### Finding the share of Se replaced by S that gives CrAgTeSe (R3m) a chosen lattice parameter b

Which share of Se replaced by S gives CrAgTeSe (R3m) a lattice parameter b of 3.6900 Å, within 0.0090 Å? We find out by calculation with LDA in Quantum ESPRESSO. Only the settings 0, 33.3, 66.7 and 100 % are open to us.

The first run, at 0 %, gives 3.7727 Å. The search starts at the edge of the range of settings. That first value is already too high. So every remaining candidate lies on one side. Next comes 66.7 %. The result is 3.6656 Å. The results at 0 % and 66.7 % bracket the target. We try 33.3 %, which lies between them. The result is 3.7086 Å. The target, 3.6900 Å, falls between the results for 33.3 % and 66.7 %. These two settings are neighbours. Neither run comes within the tolerance. 33.3 % is closest, with 3.7086 Å. Linear interpolation puts the target at about 48 %.